Choice of a crystal among crystals of four elements by band gap

Of 12 crystals of four elements, one is sought whose band gap comes to 2.925 eV, within 0.100 eV. Each candidate is calculated in turn with mBJ in VASP 6.6.1. Relaxation of the crystal structures was done first, with r2SCAN.

For each candidate, the mean atomic mass is already available:

| candidate | mean atomic mass (u) |
|---|---|
| Sc2AlGaO6 (P-6m2) | 28 |
| AlGa4InN6 (P3) | 42 |
| CaCd3C4O12 (P-1) | 31 |
| K2SnPbF6 (P4/mmm) | 52 |
| Zn4TeSeS2 (Pm) | 67 |
| HfTeH2O6 (R-3) | 40 |
| Y2GaIn3N6 (Cm) | 56 |
| ScNb2AlO8 (C222) | 32 |
| ZnHg3SeS3 (Pm) | 105 |
| La2AlBiO6 (P-6m2) | 61 |
| ZnGeAsP (I2_12_12_1) | 61 |
| TaNb3Al4O16 (Immm) | 34 |

Earlier results for crystals of four elements show that those with a higher mean atomic mass mostly have a smaller band gap. This guides the choice among the candidates.

For the first candidate, Y2GaIn3N6, the band gap comes out as 1.943 eV. This is too low, so the next candidate has a lower mean atomic mass: AlGa4InN6, at 42 u. It gives 2.901 eV. The result lies within the tolerance, so this crystal is the one sought. The search took two runs.